The task is to find the share of Pb replaced by Hg that brings the band gap of PbF2 (fluorite) to 3.04 eV within 0.10 eV. To this end, calculations were performed with PBEsol in VASP 6.6.1. The runs are restricted to 0, 25, 50 and 75 %, and no other settings are available.

The initial run was made at 75 % and produced 1.64 eV.

The starting setting was the most extreme one available. Its value fell short of the target. Settings on the far side do not exist, so the search moved the other way. With 25 %, the value is 3.00 eV.

The tolerance is met, and the search is accordingly closed.